# Screening of films that contain aluminium for a target value of ionisation energy

The aim is to identify which of 13 films that contain aluminium has an ionisation energy of 5.73 eV, within 0.06 eV. The ionisation energy is calculated for one candidate at a time with PBE in VASP.

For each candidate, the band gap has been obtained in earlier calculations. These values are listed here.

```
candidate           crystal structure                     film  band gap (eV)
Al2GaIn2Sb5(11-20)                R3m                    4.5 Å           1.17
AlGa3Sb2As2(11-20)               P3m1                    6.3 Å           0.49
GaAlN2(11-20)                    P3m1                    7.9 Å           2.03
TaAlO4(010)                      Pbcn                   11.4 Å           3.35
AlGaSbAs(11-20)                  P3m1                   10.6 Å           0.94
ScAl3N4(010)                       Cm                    4.8 Å           1.91
YScAlInN4(010)                     Cm                    8.8 Å           1.31
AlGa2SbAs2(010)                    Cm                    6.3 Å           0.23
AlP(11-20)                   wurtzite                   11.7 Å           1.88
ScAlGaN3(11-20)                  P3m1                    6.1 Å           0.82
Al2GaP3(010)                     Imm2                   11.7 Å           1.31
Al6GaIn2N9(11-20)                   –  10 Å, Ga at the surface           1.38
GaAlAs2(11-20)                   P3m1                    8.1 Å           1.56
```

For films that contain aluminium, earlier results indicate that the ionisation energy is mostly higher where the band gap is larger. The candidates are chosen on this basis.

The search begins with YScAlInN4(010), giving 4.15 eV. To bring the value up, the next pick had a larger band gap. It was TaAlO4(010), whose band gap was 3.35 eV, and the result was 6.97 eV. As the last result is too high, GaAlN2(11-20), with a smaller band gap (2.03 eV), was calculated next and gave 5.68 eV. The result lies within the tolerance, and the crystal is taken as the one that was looked for.